**Search over biaxial strain in the (001) plane for a chosen strain normal to the plane of CeO2 (fluorite)**

The question is which biaxial strain in the (001) plane brings the strain normal to the plane of CeO2 (fluorite) to −0.4 %, within 0.1 %. Each run uses MS2 in VASP 6.6.1. The search is limited to runs at -1.5, -0.75, +0.75 and +1.5 %.

A first calculation at +1.5 % yields −0.9 %.

So far the result is too low, and a crystal that is stretched in a plane usually gets thinner across it. The search therefore moves to +0.75 %: −0.4 %.

That is close enough to −0.4 %, within tolerance, so no further run is made.